PBE calculations in VASP 6.6.1 locate the biaxial strain in the (001) plane that gives HfTi3N4 (P4/mmm) an in-plane stress of 3.1 GPa, within 0.6 GPa. The setup permits calculations at -1, -0.5, +0.5 and +1 % and at no other settings.

Starting at +1 %, the result is 6.1 GPa. The current result is too high, and more stretching needs more tensile stress. The search therefore tries +0.5 % next and obtains 3.1 GPa. That meets the target of 3.1 GPa within the tolerance, and the search stops.